Among 14 crystals that contain indium, I searched for one with a formation energy of −0.5756 eV/atom, within 0.0600 eV/atom. The calculations used SevenNet-0 in SevenNet 0.13.0, one candidate per run.

I looked up the mean nearest-neighbour distance for each candidate in earlier calculations. The table below lists them.

```
candidate,mean nearest-neighbour distance (Å)
Zn2InAgS4 (I-42m),2.42
Ga4InSb4P (Cm),2.59
TaInN2F2 (P-4m2),2.08
Al2In3As2P3 (Cm),2.48
AlInCu2O4 (P2/m),1.91
YIn3Te4 (I422),3.11
Sc3InN4 (C2/m),2.25
GaInTeS (Fmmm),2.80
InAu2 (P6_3/mmc),2.83
In2Pt (antifluorite),2.81
In2Co2NiAu (P3m1),2.60
Sc2Al3In2N7 (R3m),2.17
InCuF4 (R-3m),2.21
AlGaInSb3 (Imm2),2.73
```

Among crystals that contain indium, a larger mean nearest-neighbour distance mostly goes with a higher formation energy. That is what earlier results show. It guided my choice here.

I started with In2Pt, which gives −0.4971 eV/atom.

Too high, so I picked GaInTeS, whose mean nearest-neighbour distance is smaller at 2.80 Å. Its result is −0.2668 eV/atom.

The rule of thumb doesn't hold for GaInTeS. Its result moved away from the target, so mean nearest-neighbour distance is not the whole story. We are above the target, and a crystal with a smaller mean nearest-neighbour distance comes next: In2Co2NiAu, at 2.60 Å. Its result is 0.0891 eV/atom.

In2Co2NiAu took the result further from the target. That shows the mean nearest-neighbour distance is only a rough guide. We are above the target, so we look for a smaller mean nearest-neighbour distance. The choice falls on Sc3InN4, with 2.25 Å, which gives −1.4208 eV/atom.

From the last two runs, a linear estimate gives a mean nearest-neighbour distance of roughly 2.45 Å. Al2In3As2P3 has 2.48 Å, the nearest of those left. The result is −0.3567 eV/atom.

A straight line through the last two results puts the target at a mean nearest-neighbour distance of about 2.43 Å. Zn2InAgS4 comes nearest among those left, at 2.42 Å. It gives −0.6054 eV/atom.

This is the one. The search among the crystals stops here.